The goal is a minimum direct gap of 0.627 eV, to within 0.100 eV, among 13 crystals that contain silver. Candidates are calculated one after another with LDA in CP2K 2026.2. The mean atomic mass of each candidate is already known:

\begin{tabular}{lrr}
\hline
candidate & structure & mean atomic mass (u) \\
\hline
AgBr & wurtzite & 93.9 \\
K2LaAgCl6 & Fm-3m & 53.8 \\
Rb2LaAgCl6 & Fm-3m & 63.0 \\
AgPN2 & I-42d & 41.7 \\
CdAg2SiTe4 & I-42m & 108.3 \\
GaAgTeS & I2\_12\_12\_1 & 84.3 \\
Ag4I3Cl & P3m1 & 106.0 \\
KAgBr2 & P-3m1 & 76.7 \\
YInAg2Te4 & I-4 & 116.2 \\
Cs2TiAg2Te4 & P4\_2/mcm & 115.5 \\
AgGaS2 & P3m1 & 60.4 \\
La2Ti3Ag2O10 & I4/mmm & 46.9 \\
AlGaAg2Te4 & I-4 & 102.9 \\
\hline
\end{tabular}

The mean atomic mass serves as a guide here, since earlier results for crystals that contain silver show that a higher mean atomic mass mostly comes with a smaller minimum direct gap. Starting with AgPN2, the minimum direct gap comes out at 2.804 eV. The value exceeds the target, so the next candidate has a higher mean atomic mass. AgBr, at 93.9 u, gives 0.727 eV. The crystal fits the target 0.627 eV. The search is finished.